This search looked for the strain along [0001] under uniaxial stress that brought the volume per atom of TaNb2C3 (R32) to 11.226 Å³, with a tolerance of 0.020 Å³, using PBEsol in the unnamed code. Calculations could be carried out only at -1.5, 0, +1.5 and +3 %.

The search began at 0 %, which gave 11.333 Å³.

At this point the result was too high. It is known that stretching a crystal usually gives it more volume. The search therefore moved to -1.5 %, which gave 11.237 Å³.

This was within the tolerance of the target, and the search ended after two runs.